**Selection of a crystal with a given linear thermal expansion coefficient at 300 K from crystals of space group P4/mmm**

This search determines which of 9 crystals of space group P4/mmm reaches a linear thermal expansion coefficient at 300 K of 9.64 ×10⁻⁶/K within 0.40 ×10⁻⁶/K. The linear thermal expansion coefficient at 300 K is obtained with PBEsol in VASP, for one candidate per run.

Values of shear modulus for all candidates are available from earlier calculations and are given in the table.

\begin{tabular}{lr}
\hline
candidate & shear modulus (GPa) \\
\hline
K2PtCl4 & 8 \\
PdRh & 103 \\
LaSnPb2 & 26 \\
Y2AsP & 59 \\
NbWSi4 & 170 \\
TiRu2Si & 139 \\
ZrHfB2 & 87 \\
TaAl3 & 44 \\
NiCu2Ag & 54 \\
\hline
\end{tabular}

The choice is guided by earlier results for crystals of space group P4/mmm: in these, the linear thermal expansion coefficient at 300 K is mostly smaller where the shear modulus is higher.

Starting with TaAl3, the calculation yields a linear thermal expansion coefficient at 300 K of 12.09 ×10⁻⁶/K.

To lower the result, NiCu2Ag is chosen, whose shear modulus is higher (54 GPa). Its value is 13.99 ×10⁻⁶/K.

The result for NiCu2Ag moved away from the target, contrary to the rule of thumb. Shear modulus therefore does not determine the outcome alone. The search continues. Since the value exceeds the target, the search moves to a higher shear modulus. ZrHfB2, at 87 GPa, gives 5.75 ×10⁻⁶/K.

Linear estimate: target at shear modulus ≈ 71 GPa. Nearest remaining candidate: Y2AsP, shear modulus 59 GPa. Result: 9.45 ×10⁻⁶/K.

This crystal is the one sought, and the search ends.